Here I determine, with PBEsol calculations in SIESTA, the biaxial strain in the (001) plane at which Al4SbAs3 (P-43m) has a volume per atom of 25.17 Å³ within 0.03 Å³. Only the settings -0.75, 0, +0.75 and +1.5 % can be calculated here.

I start at +0.75 %, which gives 25.02 Å³. Because stretching a crystal usually gives it more volume and the current value is too low, the next setting to try is +1.5 %. It gives 25.19 Å³. This is within the tolerance, so I stopped after two runs. Between the runs, interpolation gives about +1.412 % for exactly 25.17 Å³.